Matching a wanted density within a set of crystals of space group C2/m

Using SIESTA 5.4.2 with LDA, we calculate the density of 12 crystals of space group C2/m one at a time, until one reaches 6.9 g/cm³ within 0.5 g/cm³.

Each candidate comes with a known mean atomic mass, listed here.

```
candidate,mean atomic mass (u)
TaW6,183.43
Si6GeSnO16,25.66
Mg3ZnO4,25.29
MgZnO2,30.42
Li2N3,11.18
Ta2PdS6,73.41
TiNb4CN4,48.75
MoP2,52.63
PdPtTe2,139.18
SrHfH6,34.02
NbW6,170.85
Sn2OF5,43.55
```

In earlier results for crystals of space group C2/m, crystals whose mean atomic mass is higher mostly have a density that is higher. This gives us a reasonable order in which to try the candidates. The calculation for TaW6 comes first and gives 19.4 g/cm³. This is too high, so we turn to a crystal with a lower mean atomic mass: Sn2OF5, whose mean atomic mass is 43.55 u. It gives 5.3 g/cm³. The last two results give a linear estimate. The target should lie at a mean atomic mass of about 59.42 u. Among those left, MoP2 is closest at 52.63 u. It yields 6.2 g/cm³. This is too low, so we turn to a crystal with a higher mean atomic mass: Ta2PdS6, whose mean atomic mass is 73.41 u. It gives 6.8 g/cm³. This is close enough to the target, so we have found the crystal in question.